**Finding the thickness of a film with (11-20) faces at which AlCu2Ag2 (R3m) has a given surface energy**

Find the thickness of a film with (11-20) faces for which the surface energy of AlCu2Ag2 (R3m) equals 1.333 J/m², within 0.005 J/m². The calculations use EAM and run in LAMMPS. A calculation is possible at 4.2, 5.6, 7 and 8.4 Å, but at no other setting.

We start at 8.4 Å. The result is 1.240 J/m². Step 2. The value from the first run is too low. That run used an end setting, so all remaining settings lie on one side of it. We take 7 Å next. The result is 1.256 J/m². We moved in the right direction but fell short. We go on to 4.2 Å. The result is 1.335 J/m². This is within the tolerance, so the search ends.